### A target band gap among crystals of space group Cm

Among 10 crystals of space group Cm, we look for one with a band gap of 4.23 eV, to within 0.10 eV. Calculations use HSE06 in VASP, one candidate per run. The geometries were taken from an earlier relaxation with PBEsol.

Below, each candidate appears with its mean atomic mass, which is already known.

\begin{tabular}{lr}
\hline
candidate & mean atomic mass (u) \\
\hline
ScAlN2 & 24.99 \\
Zn5Cd3S8 & 57.54 \\
ZnCd2HgTe4 & 125.15 \\
GaInSbP & 84.32 \\
Al4SbAs3 & 56.81 \\
GeSnBi2Te5 & 138.59 \\
Cd4Se3S & 89.83 \\
GeSn3Te2Se2 & 105.24 \\
Li4La4Si5Ge & 56.89 \\
ZrWMoO8 & 45.36 \\
\hline
\end{tabular}

We choose candidates with one rule in mind: in earlier results for crystals of space group Cm, those with a higher mean atomic mass mostly had a smaller band gap.

First up is ZnCd2HgTe4, which gives 1.20 eV. That's too low, so next is a crystal with a lower mean atomic mass: ZrWMoO8, at 45.36 u. It gives 4.26 eV. The value is within the tolerance, so the search ends with this crystal after two runs.